Objective: a band gap of 1.430 eV ± 0.004 eV for AlInAg2Te4 (I-4), reached by adjusting the biaxial strain in the (001) plane. Method: HSE06@PBE, run in GPAW 26.7.0. All structures were first relaxed with r2SCAN and then used as input. Only -1.6, -0.8, 0, +0.8 and +1.6 % are available as settings for the runs.

The initial calculation is made at 0 % and returns 1.389 eV.

Since the value is too low and one run does not show the trend, the next run is at -1.6 %. Result: 1.429 eV.

That meets the target of 1.430 eV within the set tolerance, so no further runs are needed.